Goal: an in-plane stress of 3.065 GPa (within 0.300 GPa) for KTiS2 (R-3m), reached by changing the biaxial strain in the (11-20) plane. Calculations were done with MACE-MPA-0 in MACE 0.3.16. Runs were only possible at -3, -1.5, +1.5 and +3 %.

The first run, at -3 %, gave -3.982 GPa. Because more stretching needs more tensile stress and the last result was too low, the next setting followed directly: +1.5 %. Its run gave 1.601 GPa.

A linear estimate from the last two runs gave about +2.7 %. At +3 %, the nearest available setting, the result was 3.003 GPa. This was within the tolerance, so the search ended after three runs.